# Choosing among crystals that contain arsenic to match a set density

Which of 11 crystals that contain arsenic has a density of 6.4 g/cm³, to within 0.1 g/cm³? Calculations with PET-OMAD-S in UPET, one candidate at a time, answer this.

We already have the mean atomic mass for all the candidates. It is given in the table below.

<table>
<tr><th>candidate</th><th>structure</th><th>mean atomic mass (u)</th></tr>
<tr><td>AlGa3InAs5</td><td>R3m</td><td>72.56</td></tr>
<tr><td>Ga3In3As2P4</td><td>Cm</td><td>68.95</td></tr>
<tr><td>Ga2AsP</td><td>P2_1/m</td><td>61.34</td></tr>
<tr><td>MgZnGe2As4</td><td>I-4</td><td>66.83</td></tr>
<tr><td>Sn2AsP</td><td>P4/mmm</td><td>85.83</td></tr>
<tr><td>BAsO4</td><td>I-4</td><td>24.95</td></tr>
<tr><td>B4Sb2AsP</td><td>R3m</td><td>49.08</td></tr>
<tr><td>K4ZnAs2</td><td>R-3m</td><td>53.09</td></tr>
<tr><td>Zr4AsN3</td><td>Pm-3m</td><td>60.23</td></tr>
<tr><td>Y2GaSn2As</td><td>Amm2</td><td>93.31</td></tr>
<tr><td>Mg4CuAs3</td><td>P-6m2</td><td>48.19</td></tr>
</table>

Previous results for crystals that contain arsenic point to a trend: a higher mean atomic mass mostly comes with a higher density. The search follows this trend.

The first candidate is B4Sb2AsP, and its density comes out as 5.4 g/cm³.

The value falls short of the target, which points to a higher mean atomic mass. The next candidate is Ga2AsP, with 61.34 u, giving 4.7 g/cm³.

With Ga2AsP, the result moves further from the target rather than closer, so the mean atomic mass alone cannot guide the search. We keep going. Since the value is too low, a crystal with a higher mean atomic mass comes next. That is Y2GaSn2As, at 93.31 u, and it yields 6.7 g/cm³.

The last two results, taken on a straight line, reach the target at a mean atomic mass of approximately 88.51 u. The candidate closest to this value is Sn2AsP (85.83 u), for which the result is 6.4 g/cm³.

This is the crystal we were looking for, so the search ends here.